For SiGe (Pmma), we look for the biaxial strain in the (010) plane at which the volume per atom comes to 20.7 Å³, allowing 0.1 Å³ either way. We use rSCAN in GPAW for each calculation. Only the settings -3, -2, -1 and 0 % can be used for the runs, so we have to pick from this list.

Our first run is at 0 %. It gives 21.4 Å³.

The current result is too high. We can use what we know, namely that stretching a crystal usually gives it more volume, to pick -2 % as the next setting. It gives 20.8 Å³. This falls within the tolerance, so the search is finished.